This search looked for a crystal among 12 crystals that contain tantalum whose formation energy was −3.08 eV/atom to within 0.10 eV/atom. Each candidate was calculated separately with LDA in SIESTA 5.4.2.

Earlier calculations had already given mean nearest-neighbour distance for every candidate. These values are listed below.

| candidate | structure | mean nearest-neighbour distance (Å) |
|---|---|---|
| HfTa | R-3m | 2.994 |
| LiTaO3 | R-3c | 1.942 |
| ScTaAl2As2 | F222 | 2.664 |
| TaNbP2 | C2/m | 2.426 |
| NaTaO3 | P4/mbm | 2.062 |
| Hf2Ta | P3m1 | 2.838 |
| TaW | R-3m | 2.736 |
| Ti2Ta | P3m1 | 2.706 |
| TiTa | R-3m | 2.878 |
| TaPt2Te2Se4 | C2/m | 2.588 |
| Ta2Nb2RuMoN6 | P-6 | 2.041 |
| Ta2Nb3C5 | R-3m | 2.207 |

In earlier results for crystals that contain tantalum, a higher formation energy was mostly found where the mean nearest-neighbour distance was larger. This trend guided the search.

Hf2Ta was calculated first and gave 0.13 eV/atom.

Since the last result exceeded the target, LiTaO3 was tried next, as its mean nearest-neighbour distance of 1.942 Å was smaller. It gave −3.14 eV/atom.

Its result lay close enough to the target of −3.08 eV/atom, so this was the crystal that was looked for.